The aim is to find, among 12 crystals of two elements, one with an elastic constant C44 of 80 GPa, within 3 GPa. Candidates are calculated one by one with PW91 in GPAW. Earlier calculations give the mean nearest-neighbour distance of each candidate:

| candidate | structure | mean nearest-neighbour distance (Å) |
|---|---|---|
| YPb3 | Cu3Au type | 3.4530 |
| GaP | zinc blende | 2.3981 |
| AlP | zinc blende | 2.3843 |
| ZnS | zinc blende | 2.3540 |
| SnTe | rock salt | 3.1970 |
| SnS | rock salt | 2.9159 |
| InN | zinc blende | 2.1799 |
| CdTe | wurtzite | 2.8529 |
| NiMo3 | Cu3Au type | 2.7366 |
| Li3In | Fm-3m | 2.8788 |
| ZnSe | zinc blende | 2.4783 |
| NaH | rock salt | 2.4133 |

For crystals of two elements, earlier results link a larger mean nearest-neighbour distance to a lower elastic constant C44 in most cases, which helps pick the next candidate.

For CdTe, the first candidate, the elastic constant C44 comes out as 11 GPa.

The last result is too low. A smaller mean nearest-neighbour distance points to ZnS (2.3540 Å), which gives 46 GPa.

Since the value is too low, InN is tried next for its smaller mean nearest-neighbour distance of 2.1799 Å. It gives 79 GPa.

That matches 80 GPa within the tolerance. The search stops after three runs.